## Screening crystals of space group R-3 that contain oxygen by longitudinal speed of sound

We are looking for a crystal among 9 crystals of space group R-3 that contain oxygen whose longitudinal speed of sound is 3.7 km/s, give or take 0.1 km/s. Each candidate is calculated separately with MACE-MPA-0 in MACE. The table below lists the mean nearest-neighbour distance of each candidate, taken from earlier calculations.

| candidate | mean nearest-neighbour distance (Å) |
|---|---|
| Bi2TeO6 | 2.05 |
| SnPbBi2O6 | 2.20 |
| ScGaBi2O6 | 2.11 |
| Cd4SiGeSn2O12 | 1.97 |
| ScInBi2O6 | 2.20 |
| SiSn3O8 | 1.92 |
| ScAlBi2O6 | 2.06 |
| La4ZrSi2O12 | 1.97 |
| TaPb2BiO6 | 2.17 |

For crystals of space group R-3 that contain oxygen, earlier results suggest that the mean nearest-neighbour distance and the longitudinal speed of sound move in opposite directions: a larger mean nearest-neighbour distance mostly means a lower longitudinal speed of sound. The choice of candidate follows this rule.

The first candidate is La4ZrSi2O12, and its longitudinal speed of sound comes out as 6.2 km/s.

Since the result is too high, the next candidate should have a larger mean nearest-neighbour distance. We take TaPb2BiO6 (2.17 Å) and get 3.9 km/s.

Too high. We pick SnPbBi2O6, whose mean nearest-neighbour distance is larger at 2.20 Å, and obtain 3.7 km/s.

This is the crystal we were looking for, so the search stops here.